This search looks for a crystal among 11 crystals that contain antimony whose Young's modulus comes to 95 GPa, to within 4 GPa. Each is calculated in turn with MACE-MPA-0 in MACE 0.3.16.

Earlier calculations supply volume per atom for all candidates, listed below.

| candidate | volume per atom (Å³) |
|---|---|
| TaWSb2 (P-6m2) | 20.32 |
| AlGa3Sb2As2 (R3m) | 26.78 |
| GdAuSb2 (P4/nmm) | 24.77 |
| Ga4BiSb3 (Pmm2) | 30.53 |
| GaIn2Sb3 (Pm) | 33.92 |
| Al5Sb2P3 (C2) | 23.79 |
| AlGaSbAs (Pmm2) | 26.54 |
| CaTiCd4Sb4 (P2/m) | 27.12 |
| Al2In2Sb3As (Cmm2) | 31.11 |
| BaTiNi2Sb2 (R3m) | 23.04 |
| Ni6PbSb (P4/mmm) | 13.31 |

The choice follows a trend seen before in crystals that contain antimony. A larger volume per atom there mostly means a lower Young's modulus. First candidate: AlGa3Sb2As2. Young's modulus: 67 GPa. This lies below the target. A crystal with a smaller volume per atom is tried next: BaTiNi2Sb2, at 23.04 Å³. The result is 92 GPa. This crystal meets the target within tolerance. The search stops here.